Aim of this experiment: find, among 9 crystals of three elements, one with an effective electron mass of 0.780 mₑ (tolerance 0.020 mₑ). Method: WC in GPAW, one candidate after the other. The crystal structures had been relaxed with rev-vdW-DF2 before these calculations. Previous calculations provide the band gap of all candidates, and we summarise them in the table that follows.

```
candidate,band gap (eV)
Ge2SeS (P2_1/m),0.864
CdSnCl4 (C2/m),2.762
ZnSnS2 (P-6m2),1.048
CdPbO2 (P4/nmm),1.109
BaSnCl4 (R-3m),3.600
GeSnCl4 (C2/m),2.260
SnPbCl4 (C2/m),2.377
Sc2Ge2Se5 (P-3m1),0.714
MgGeO2 (P4/nmm),0.939
```

To guide the choice, we rely on a trend seen in earlier results for crystals of three elements: where the band gap is larger, the effective electron mass is mostly larger as well.

Run 1: Sc2Ge2Se5, which gives 0.227 mₑ. The value falls short of the target. A candidate with a larger band gap is BaSnCl4 (3.600 eV), and its result is 0.766 mₑ. The search is complete: this is the crystal we were after, found after two runs.